Films with (110) faces that contain carbon with a desired ionisation energy

Which of 10 films with (110) faces that contain carbon has an ionisation energy of 3.79 eV, within 0.07 eV? We calculate the ionisation energy one candidate at a time with PBEsol in VASP 6.6.1.

Each candidate's mean nearest-neighbour distance, taken from earlier calculations, is listed in the table.

| candidate | crystal structure | film | mean nearest-neighbour distance (Å) |
|---|---|---|---|
| GaB3P4C8(110) | – | 11 Å, Ga at the surface | 1.679 |
| BPC2(110) | – | 11 Å, B at the surface | 1.646 |
| HfC(110) | zinc blende | 3.5 Å | 2.052 |
| NaC(110) | I4_1/acd | 7.1 Å | 1.889 |
| TaC(110) | zinc blende | 6.8 Å | 2.023 |
| SiCO4(110) | C222_1 | 4.4 Å | 1.434 |
| InB3P4C8(110) | – | 11 Å, In at the surface | 1.695 |
| Li4PC2N3(110) | Amm2 | 4.0 Å | 1.574 |
| BC2N(110) | P222_1 | 10.2 Å | 1.493 |
| HfSi2C3(110) | Cmc2_1 | 5.0 Å | 1.876 |

Among films with (110) faces that contain carbon, a larger mean nearest-neighbour distance has mostly gone with a lower ionisation energy in earlier results, and this guides the search.

The first candidate, SiCO4(110), gives 8.58 eV. Since the value lies above the target, we turn to HfC(110), whose mean nearest-neighbour distance is larger at 2.052 Å. It gives 3.82 eV. This crystal fulfils the requirement, and the search is complete after two runs.